To find a crystal among 13 crystals that contain sulfur with an effective hole mass of 0.67 mₑ, within 0.04 mₑ, the candidates were calculated one by one with PBEsol+D3(BJ), using GPAW. These calculations were based on structures that had earlier been relaxed with r2SCAN+D3(BJ). For each candidate, the minimum direct gap from earlier calculations is collected in the table below.

```
candidate    structure  minimum direct gap (eV)
Sn3Se4S2          P3m1                    0.999
Ga4Se3S             Cm                    1.030
SiSeS             P3m1                    1.498
Ga8Te2Se3S3         Cm                    0.855
Zn3Bi2S2Cl8       C2/m                    2.690
SnS2         CdI2 type                    1.830
In8Te2Se3S3         Cm                    0.352
GaIn3S4           P3m1                    0.746
Bi3SbTe4S2          Cm                    0.346
AgBiSCl2          Cmcm                    0.875
GaInS2          P6_3mc                    0.955
Al8Te2Se3S3         Cm                    1.170
Ga4Se3S           P3m1                    1.012
```

Among crystals that contain sulfur, earlier results had shown that a larger minimum direct gap was mostly accompanied by a larger effective hole mass. I used this to choose the next candidate. Starting with Sn3Se4S2, the effective hole mass was found to be 0.59 mₑ. The value fell short of the target, and Al8Te2Se3S3, whose minimum direct gap of 1.170 eV was larger, was calculated next. It gave 0.66 mₑ. The search therefore ended with this crystal, which came within the tolerance of the target.